Goal of this workflow: a minimum direct gap of 2.08 eV (within 0.01 eV) for Hf2TiO6 (P-3m1), reached by adjusting the pressure. Each run is a PBEsol calculation in VASP. The settings available for a run are 0, 5, 10, 15 and 20 GPa, and nothing in between.

At 0 GPa, the first calculation comes out at 1.99 eV.

With the first run at the end of the range already too low, every remaining candidate lies on one side. The workflow picks 5 GPa and obtains 2.03 eV.

The last two results, joined by a straight line, point to about 11.3 GPa. Running at the nearest available setting, 10 GPa, gives 2.08 eV.

That is close enough to 2.08 eV, and the search ends after three runs.